# Selection of a crystal with a prescribed defect formation energy from titanium vacancies

This entry documents a search among 10 titanium vacancies for a defect formation energy of 3.1 eV (tolerance 0.5 eV), evaluating candidates individually with PET-OMat-S in UPET 0.3.1. Each candidate's outward shift of the neighbours has already been calculated. The values are given in the table below.

| candidate | crystal structure | defect | mean outward shift of neighbours (Å) |
|---|---|---|---|
| BaTiO3 | P4mm | Ti vacancy, cell of 39 atoms | 0.208 |
| Ti5SnN6 | C2/m | Ti vacancy (site 3 of 3), cell of 23 atoms | 0.122 |
| ZrTiSi2 | Pmn2_1 | Ti vacancy, cell of 31 atoms | −0.067 |
| Ti5Ge3N | P6_3/mcm | Ti vacancy (8-fold site), cell of 35 atoms | −0.085 |
| HfTi3O8 | P2 | Ti vacancy (site 2 of 3), cell of 23 atoms | 0.174 |
| TiCoAs | half-Heusler | Ti vacancy, cell of 23 atoms | −0.025 |
| TiRh3 | Cu3Au type | Ti vacancy, cell of 31 atoms | −0.023 |
| ZrTiO4 | Pnc2 | Ti vacancy, cell of 23 atoms | 0.403 |
| Ti3Sb | Pm-3n | Ti vacancy, cell of 31 atoms | 0.008 |
| ZrTi3Si8 | C222 | Ti vacancy (site 1 of 2), cell of 23 atoms | −0.029 |

Earlier results for titanium vacancies show that those with a larger outward shift of the neighbours mostly have a higher defect formation energy. This guides the choice of the next candidate.

For the Ti vacancy in TiRh3, the first crystal calculated, the defect formation energy is 4.6 eV. As the result exceeds the target, the next candidate should have a smaller outward shift of the neighbours. The Ti vacancy in ZrTiSi2, with −0.067 Å, yields 3.0 eV. With this result the target of 3.1 eV is met within the tolerance, and this crystal is therefore the answer.